The task was to find the pressure at which the minimum direct gap of K5AuI2O2 (Pbam) reached 2.24 eV, within 0.02 eV. This was determined with PBEsol calculations in Quantum ESPRESSO 7.5. The calculations could be set up at 0, 1, 2 and 4 GPa and at no other settings.

Run one was done at 2 GPa and gave 2.35 eV. The first value was above the target. A probe at 1 GPa was made next and yielded 2.23 eV. The result met the target of 2.24 eV within the tolerance, so no further runs were made. An interpolation between the runs put exactly 2.24 eV at approximately 1.08 GPa.